For MoSe2 (R3m), we search for the biaxial strain in the (0001) plane that gives a maximum zone-centre phonon frequency without LO shift of 350.2 cm⁻¹, within 0.4 cm⁻¹, using PBE+D3(BJ) as implemented in VASP. We compute this quantity only at -1.5, -0.75, 0, +0.75 and +1.5 %.

Starting at 0 %, we obtain a value of 346.1 cm⁻¹. This is too low, and a single run does not show which way to go, so we add a second run at −1.5 %, which gives 350.1 cm⁻¹. This result lies within the tolerance, and the search ends.